Finding the share of Al replaced by Sc that gives Al3GaIn2N6 (P31m) the wanted formation energy

We want the share of Al replaced by Sc at which Al3GaIn2N6 (P31m) has a formation energy of -0.707 eV/atom, to within 0.020 eV/atom. To find it we run PBE in Quantum ESPRESSO 7.5 at several settings. Only 0, 33.3, 66.7 and 100 % are available as settings for a run.

The first run, at 100 %, gives -0.868 eV/atom.
Because the first run already used an extreme setting and its value was too low, the search can only move in one direction. We tried 66.7 % next, which gives -0.803 eV/atom.
Right direction, too small a step. So we continue to 33.3 % and get -0.740 eV/atom.
The last step went the right way but not far enough, so we go further, to 0 %. It gives -0.663 eV/atom.
Between the neighbouring settings 0 % and 33.3 % the result passes through -0.707 eV/atom, but neither run lands within the tolerance. The nearest is 33.3 % with -0.740 eV/atom. A straight line between the two results puts the crossing at about 19 %. No setting is found.

Below is the full list of runs, in the same order as they were made.

```
share replaced (%)	formation energy (eV/atom)
100	-0.868
66.7	-0.803
33.3	-0.740
0	-0.663
```